Tuning the pressure to reach a chosen density in Mg2ZnCdO4 (P4/mmm)

Which pressure brings the density of Mg2ZnCdO4 (P4/mmm) to 5.796 g/cm³? We accept anything within 0.020 g/cm³. To find out, we run PBE in CP2K 2026.2. There are runs at 0, 3, 6 and 12 GPa. Those are the only settings we can use.

The first run is at 0 GPa. It gives 5.391 g/cm³. The value came out too low. What we know is that pressure raises the density. So 6 GPa is the sensible next step. It gives 5.604 g/cm³. Use the last two points for a linear estimate. That gives about 11.4 GPa. The available setting nearest to it is 12 GPa, with 5.794 g/cm³. That is close enough to the target. The search took three runs.